This search goes through 10 crystals of three elements to find a band gap of 2.70 eV, within 0.10 eV. We calculate the band gap with LDA in GPAW 26.7.0 for one crystal at a time.

The following table shows the mean atomic mass, known in advance for every candidate.

```
candidate	structure	mean atomic mass (u)
TiCoAs	half-Heusler	61
Hf3Si3N8	R3	52
ZnAlIn	P4mm	69
NaTaN2	R-3m	58
Ta3WN4	P-3m1	98
InBAs2	P-4m2	69
In5Ni4Cu	P4/m	87
WMoN2	P6_3/mmc	77
NbIrS	Pmn2_1	106
CaWO4	I4_1/a	48
```

Earlier results for crystals of three elements guide the search. In these crystals, the band gap is mostly smaller when the mean atomic mass is higher. The search starts with NaTaN2, whose band gap comes out as 1.25 eV. Too low, so we pick a crystal with a lower mean atomic mass, namely CaWO4 at 48 u. It yields 4.18 eV. The last two points, on a straight line, place the target near a mean atomic mass of 53 u. We choose Hf3Si3N8, whose mean atomic mass of 52 u comes closest, and obtain 2.70 eV. So the search ends here, with the crystal it looks for.